**Finding the biaxial strain in the (001) plane that gives Nb2AsP (Imm2) a chosen density**

Our goal: tune the biaxial strain in the (001) plane until the density of Nb2AsP (Imm2) comes to 7.323 g/cm³, to within 0.010 g/cm³. Each run is an AM05 calculation done in VASP. Keep in mind that runs are possible only at -1, 0, +1 and +2 %, and at no other setting.

We begin at 0 %, which gives 7.396 g/cm³.

The value so far is too high. We know that stretching a crystal usually lowers its density, so the next setting should be on the side this points to. That is +2 %, and it gives 7.240 g/cm³.

A straight line through the two most recent points crosses the target at about +0.9 %. Running at the nearest setting, +1 %, gives 7.320 g/cm³.

This is close enough to 7.323 g/cm³, and we can stop after three runs.